For SiO2 (P6_222), we look for the biaxial strain in the (0001) plane at which the volume per atom comes to 13.78 Å³, allowing a deviation of 0.02 Å³. Each run uses PET-OMat-S+D3(BJ) in UPET 0.3.1. Calculations are available only at the following settings: -3, -2, -1 and 0 %.

To start, we try 0 %, which gives 13.84 Å³. The value so far is too high. Because stretching a crystal usually gives it more volume, the next setting should lie on the side this indicates, so we try -1 %. It gives 13.73 Å³. The settings -1 % and 0 % are neighbours, and the target of 13.78 Å³ lies between their results, yet neither result is close enough. The nearer one is -1 %, with 13.73 Å³. A straight line between the two results reaches the target at about -0.5 %.